**Which of the crystals that contain aluminium has the band gap we want**

We have 11 crystals that contain aluminium and want one whose band gap is 0.57 eV, give or take 0.04 eV. We calculate the band gap for one candidate after another with LDA in SIESTA 5.4.2. The geometry comes from another method: we relax each crystal structure with PBEsol before computing anything else.

The table gives the mean atomic mass of each candidate, which we know from the start:

| candidate | structure | mean atomic mass (u) |
|---|---|---|
| HfAlTlBi2 | P-4m2 | 165.56 |
| TiAl2Mo3C2 | P3m1 | 51.71 |
| ScAl3O6 | R3 | 22.19 |
| Al2InAs3 | I-4m2 | 65.59 |
| AlIn3N4 | Pm | 53.43 |
| YAlCu | P-62m | 59.81 |
| Al8CoNiPt2Ru4 | I4/mmm | 70.50 |
| AlGaIn2N4 | Pm | 47.80 |
| SrTiAl2O6 | P4/mmm | 28.54 |
| MnAlNi2 | Heusler | 49.83 |
| InAlN2 | P3m1 | 42.45 |

Earlier results for crystals that contain aluminium show that those with a higher mean atomic mass mostly have a smaller band gap. We use that to pick which candidate to try.

1. We begin with AlGaIn2N4 and get 1.08 eV.
2. The result is above the target, so we go for a higher mean atomic mass. With YAlCu, at 59.81 u, we get 0.00 eV.
3. A straight line through the last two results aims at a mean atomic mass near 53.47 u. So we run AlIn3N4, whose mean atomic mass of 53.43 u is the closest left, and get 0.55 eV.

That matches what we want, so this crystal is our answer.